Among 9 crystals that contain hafnium, the aim was to find one whose density of states near the Fermi level is 0.899 states/eV per atom, give or take 0.040 states/eV per atom. Each candidate was calculated in turn with PBEsol, using Elk 10.4.9.

The table below lists each candidate together with its mean atomic mass, known beforehand.

<table>
<tr><th>candidate</th><th>structure</th><th>mean atomic mass (u)</th></tr>
<tr><td>Hf3Ag</td><td>Cu3Au type</td><td>160.8</td></tr>
<tr><td>HfZn2</td><td>cubic Laves</td><td>103.1</td></tr>
<tr><td>Hf2Ag</td><td>I4/mmm</td><td>155.0</td></tr>
<tr><td>HfTiNbWN4</td><td>P2/m</td><td>69.9</td></tr>
<tr><td>HfIr3</td><td>Cu3Au type</td><td>188.8</td></tr>
<tr><td>HfCd2</td><td>cubic Laves</td><td>134.4</td></tr>
<tr><td>HfN</td><td>rock salt</td><td>96.2</td></tr>
<tr><td>HfTaC2</td><td>R-3m</td><td>95.9</td></tr>
<tr><td>HfTaWC3</td><td>P3m1</td><td>96.6</td></tr>
</table>

For crystals that contain hafnium, previous results suggest that where the mean atomic mass is higher, the density of states near the Fermi level is mostly higher too. I let that guide the search.

1. The first candidate was HfTaWC3, with a density of states near the Fermi level of 0.341 states/eV per atom.
2. That is too low, so the next candidate had a higher mean atomic mass: HfCd2, at 134.4 u. It gave 1.237 states/eV per atom.
3. With the result too high, I turned to HfZn2, which has a lower mean atomic mass (103.1 u), and obtained 1.123 states/eV per atom.

No luck, I'm sorry to say. The search is done, and whilst the results and the guiding rule suggest a mean atomic mass somewhere from 96.6 u to 103.1 u, there isn't an untried candidate within those bounds. Of everything tested, HfZn2 came nearest, at 1.123 states/eV per atom.